**Screening crystals of space group P31m that contain oxygen for elastic constant C13**

Among 10 crystals of space group P31m that contain oxygen, one with an elastic constant C13 of 94.51 GPa, to within 3.00 GPa, is sought. Each candidate is calculated in turn with MACE-MPA-0 in MACE. Below is the volume per atom of each candidate, taken from earlier calculations.

```
candidate   volume per atom (Å³)
Na2SO                       17.9
CaZn5O6                     13.2
Na2SeO                      20.3
Li4CS6O                     16.7
Na2TeO                      23.4
Zn5CuO6                     12.4
MgZn2Cd3O6                  14.6
Zn6Te5O                     25.7
MgZn5O6                     12.4
Cd5CuO6                     16.1
```

Earlier data on crystals of space group P31m that contain oxygen show that the elastic constant C13 is mostly lower where the volume per atom is larger. This holds for crystals of space group P31m that contain oxygen and directs the search.

For CaZn5O6, the first candidate, the elastic constant C13 comes out as 89.23 GPa. Too low, so the search moves to a smaller volume per atom. Zn5CuO6, with 12.4 Å³, gives 94.74 GPa. This is the crystal that was looked for, and the search ends.